This search looks for the strain along [111] under uniaxial stress that brings the volume per atom of Ti3Pt (Pm-3n) to 16.52 Å³, within 0.01 Å³, using MEAM in LAMMPS. Runs are possible only at -1.5, 0, +1.5 and +3 %.

A first calculation at 0 % yields 16.47 Å³.

Stretching a crystal usually gives it more volume. With the current value too low, that points to +3 %, which gives 16.58 Å³.

By a straight line through the last two points, the target lies at about +1.4 %. The run at +1.5 %, the closest setting available, gives 16.52 Å³.

This is within the tolerance, so the search ends.